### Searching films with (110) faces that contain arsenic for a wanted electron affinity

Using VASP with PBEsol, we calculate the electron affinity of 12 films with (110) faces that contain arsenic one at a time until one comes within 0.04 eV of 4.10 eV. The mean nearest-neighbour distance of every candidate is already known from earlier calculations. The table below collects these values.

```
candidate       crystal structure                    film  mean nearest-neighbour distance (Å)
In2SbAs(110)                    –  9 Å, As at the surface                                2.699
Sb2AsS2(110)                 C2/m                   3.7 Å                                2.443
CdSnAs2(110)                I-42d                   4.3 Å                                2.560
TiRhAs(110)          half-Heusler                   8.2 Å                                2.446
BAs(110)              zinc blende                  16.9 Å                                2.050
Ga2SbAs(110)                    –  9 Å, As at the surface                                2.524
GaAlAs2(110)               Pmn2_1                   7.2 Å                                2.500
MgSiAs2(110)                I-42d                   8.4 Å                                2.387
In2AsP(110)                 I-42d                   8.4 Å                                2.551
Ti2Rh2AsP(110)                  –   8 Å, P at the surface                                2.421
Cd2As2SO6(110)                  –  11 Å, S at the surface                                1.835
Si4AsN3O2(110)                  –  9 Å, As at the surface                                1.729
```

Among films with (110) faces that contain arsenic, earlier results indicate that the mean nearest-neighbour distance and the electron affinity tend to move in opposite directions. This is used to guide the choice.

Starting with Ga2SbAs(110), the calculation gives 4.16 eV. That is too high, so we turn to a crystal with a larger mean nearest-neighbour distance: CdSnAs2(110), whose mean nearest-neighbour distance is 2.560 Å. It gives 4.23 eV. The outcome for CdSnAs2(110) runs against the rule of thumb, so the mean nearest-neighbour distance cannot be all that matters. We proceed with the remaining candidates. Since the result is above the target, the next candidate should have a larger mean nearest-neighbour distance. We pick In2SbAs(110) (2.699 Å), which gives 4.09 eV. That makes it the crystal the search was after, and it ends after three runs.